For SiGeO4 (C2), which biaxial strain in the (010) plane brings the band gap to 6.872 eV, within 0.030 eV? We calculate it with GLLB-SC, using GPAW. Before these calculations, the structures had been relaxed with PBE. The settings we can actually compute are 0, +1, +2 and +3 %, and no others.

The first run, at +1 %, gives 6.713 eV.

The value falls short, but one run gives no direction. At +2 % we get 6.528 eV.

Fit a straight line to the last two results and the target lands at roughly +0.1 %. At 0 %, the nearest setting, we get 6.872 eV.

That is inside the tolerance. No further runs are needed.